# Searching crystals that contain antimony for a target effective electron mass

Which of 14 crystals that contain antimony has an effective electron mass of 0.628 mₑ, within 0.030 mₑ? We calculate the effective electron mass for one candidate at a time, with PBEsol in the unnamed plane-wave code. Here is the band gap of each candidate, as known from earlier calculations.

```
candidate              band gap (eV)
Na2BiSbO4 (C2)                 1.028
K2BiSbO4 (C2)                  1.651
ZnSiSbAs (I2_12_12_1)          0.312
Cs2BiSbO4 (C2)                 2.264
Zn2Si2SbAs3 (C2)               0.615
Ga6SbAsP4 (C222)               0.732
ZnSiSb2 (I-42d)                0.521
Li9Sb2As (Immm)                0.761
Ag2BiSbO4 (C2)                 0.822
LiYRhSb (F-43m)                0.837
CdSbO3 (R3)                    1.257
LiScRhSb (F-43m)               0.949
LiLuRhSb (F-43m)               0.702
Cd2BiSbO6 (R3)                 1.661
```

The choice follows a trend from earlier results for crystals that contain antimony: a larger band gap mostly comes with a larger effective electron mass. Candidate one is Na2BiSbO4. The calculation gives 0.385 mₑ. This is too low. So we pick a crystal with a larger band gap: K2BiSbO4, with 1.651 eV. It gives 0.632 mₑ. So this crystal is the one we want. The search ends.